Goal: a volume per atom of 10.049 Å³ for Co3Si (P6_3/mmc), within 0.010 Å³, by adjusting the strain along [1-100] under uniaxial stress. All runs use HSE06 in the unnamed code. Calculations can be run at -3, -1.5, 0, +1.5 and +3 %, but not at values in between or beyond these.

Starting at −3 %, I get 9.841 Å³. At this point the result was too low. It is known that stretching a crystal usually gives it more volume, so the next run used −1.5 % and gave 9.909 Å³. The straight line through the last two results crosses the target at about +1.6 %. At the nearest setting, +1.5 %, I get 10.053 Å³. That is within the tolerance, so the search stops here.